Goal: among 9 crystals that contain barium, find one with a shear modulus of 27 GPa (tolerance 1 GPa). Each candidate is calculated separately in UPET at the PET-OMat-S level.

From previous calculations, the mean nearest-neighbour distance of each candidate is listed below.

| candidate | structure | mean nearest-neighbour distance (Å) |
|---|---|---|
| CsBa2PCl2 | P-6m2 | 3.34 |
| BaCaMg4Sb4 | P2/m | 2.98 |
| BaCrSb2 | I4/mmm | 3.07 |
| BaSrIn4Sb4 | P-3m1 | 3.01 |
| BaSrIn4P4 | P-3m1 | 2.77 |
| Ba2LuNbO6 | Fm-3m | 2.24 |
| BaSrIn4As4 | P-3m1 | 2.86 |
| BaAg2Se2 | I4/mmm | 2.93 |
| Ba2Pd4Ge3P | P4mm | 2.76 |

Among crystals that contain barium, a larger mean nearest-neighbour distance mostly goes with a lower shear modulus, according to earlier results. The choice follows this. Run 1 is Ba2Pd4Ge3P. Result: 35 GPa. The result is above target. Next comes BaSrIn4As4, whose mean nearest-neighbour distance is larger at 2.86 Å, and it gives 27 GPa. The value for BaSrIn4As4, 27 GPa, meets the target.